For Li2Se (antifluorite), the volume per atom depends on the biaxial strain in the (001) plane. We look for the setting that gives 17.283 Å³, within 0.020 Å³, using LDA in GPAW 26.7.0. Runs can only be made at 0, +0.5, +1 and +1.5 %.

A first calculation at 0 % gives 16.918 Å³. Here the result is too low. Since stretching a crystal usually gives it more volume, we can tell where to look rather than guess. The next run uses +0.5 %, and it yields 17.038 Å³. A linear estimate from the last two runs puts the target at about +1.52 %. The closest setting we can use is +1.5 %, and it gives 17.280 Å³. We are now within the tolerance, and the search is complete.